At which biaxial strain in the (001) plane does the density of Ga4TeSe2S (Cm) reach 5.205 g/cm³, within 0.020 g/cm³? This is determined by calculations with rev-vdW-DF2 in VASP 6.6.1. No settings other than -2.4, -1.2, 0, +1.2 and +2.4 % were considered in the calculations.

The value obtained in the first run, at +1.2 %, is 5.049 g/cm³. The next run used 0 %, which gave 5.127 g/cm³. This setting was chosen on the side indicated by physics, since stretching a crystal usually lowers its density and the preceding value was too low. The target is estimated at about -1.2 % by a straight line through the two latest runs. The nearest setting that can be used is -1.2 %, and it gives 5.210 g/cm³. The deviation from the target is within the tolerance. The search was therefore closed.